Sought here is the biaxial strain in the (010) plane at which Cu2SiSe3 (Cc) attains a band gap of 0.681 eV, within 0.008 eV, as calculated with r2SCAN-L in VASP 6.6.1. With r2SCAN, the crystal structures had been relaxed prior to the calculations reported here. For this search, the permitted settings are -2.4, -1.6, -0.8 and 0 % and no others.

Starting at −0.8 %, the calculation yields 0.572 eV.
This is below the target, and one run does not show which way to go, so a second run is made at 0 %. It gives 0.525 eV.
Drawing a straight line through the last two results puts the target near −2.66 %, so the next run is at −2.4 %. It gives 0.682 eV.
The target of 0.681 eV is met within the tolerance, and no further runs are needed.